In this example we search among 9 crystals that contain indium. The goal is a minimum direct gap of 2.351 eV, within 0.040 eV. We run PBEsol calculations in GPAW, one candidate after another. All structures had been relaxed in advance. That relaxation used PBE, a different method.

Before starting, look at the mean atomic mass. The table gives it for all candidates.

| candidate | structure | mean atomic mass (u) |
|---|---|---|
| GaInBi2O6 | P-6m2 | 70 |
| LuGa2InO6 | R3 | 53 |
| Sc3AlIn2N6 | P3m1 | 40 |
| AlInN2O8 | C2 | 25 |
| In2HgAs2Br2 | C2 | 106 |
| Al2InN3 | Immm | 35 |
| AlInO3 | R3c | 38 |
| YInN2 | P4/nmm | 58 |
| In2Tl2IBr2Cl | P4mm | 120 |

The mean atomic mass is a good guide here. For crystals that contain indium, earlier results show that a higher mean atomic mass mostly means a smaller minimum direct gap. We choose candidates with this in mind.

First we calculate LuGa2InO6. The result is 2.108 eV. This result is too low. So we pick a crystal with a lower mean atomic mass. We choose Sc3AlIn2N6, whose mean atomic mass is 40 u. It gives 1.469 eV. With Sc3AlIn2N6, we got further from the target. The rule of thumb did not work here. Other things besides the mean atomic mass matter. The search goes on. A lower mean atomic mass is needed after this low result, and AlInN2O8, at 25 u, is calculated next, giving 3.298 eV. A straight line through the last two results puts the target at a mean atomic mass of about 33 u. Of the remaining candidates, Al2InN3 comes nearest (35 u), and it gives 2.329 eV. This crystal fits. The search is over.